For Hf2NbVN4 (C2/m) I look for the strain along [010] under uniaxial stress that brings the volume per atom to 10.544 Å³, give or take 0.007 Å³, using PBEsol in the unnamed plane-wave code. The settings available to me are -1.6, -0.8, 0, +0.8 and +1.6 %, and no others.

The first setting I try is 0 %. Result: 10.512 Å³.

The value so far is too low. Since stretching a crystal usually gives it more volume, I moved to +1.6 %, which gives 10.585 Å³.

The linear estimate from the last two runs is about +0.70 %. Nearest setting available: +0.8 %. Result: 10.548 Å³.

The result matches the target of 10.544 Å³ closely enough, so I end the search.